The question here is the biaxial strain in the (100) plane at which the strain normal to the plane of Bi2Se3 (Pnma) comes to 1.1 %, within 0.2 %. It is answered by calculations with PBE+D3(BJ) in VASP. Calculations can be done at -2, -1, +1 and +2 % and at no other setting.

The search begins at -2 %, with a result of 2.1 %. It is known that a crystal that is stretched in a plane usually gets thinner across it. With the current value too high, the search continues at +1 %, which yields -0.9 %. By a linear estimate from the last two runs, the target lies at about -1.0 %. The next run is at -1 %, the nearest available setting, and gives 1.0 %. This is within the tolerance, and the search ends.